A search over crystals of space group Ibam for a chosen value of formation energy

To find a formation energy of -0.756 eV/atom, within 0.030 eV/atom, among 12 crystals of space group Ibam, we calculate the formation energy of single candidates in turn, with PBE in the unnamed code.

The mean nearest-neighbour distance of each candidate is known from earlier calculations and is listed below.

```
candidate   mean nearest-neighbour distance (Å)
K2PbAs2                                  3.0109
Lu2Fe3Si5                                2.4099
K2TiAs2                                  2.8473
Na3LiO2                                  2.1646
Lu2Ru3Si5                                2.4999
K2NaAlP2                                 2.7992
LiAg3O2                                  2.0993
Lu2Co3Si5                                2.3765
Lu2Ni3Si5                                2.3837
ZnSiO3                                   1.7001
K2NaAlAs2                                2.8915
NaAlHg2As2                               2.6890
```

Earlier results for crystals of space group Ibam show that those with a larger mean nearest-neighbour distance mostly have a higher formation energy. We use this to guide the choice. We begin with NaAlHg2As2, for which the calculation gives -0.164 eV/atom. Too high, then, and so the next candidate should have a smaller mean nearest-neighbour distance. We take Lu2Co3Si5 (2.3765 Å) and find -0.738 eV/atom. This value is within the tolerance, so this crystal is the one we wanted.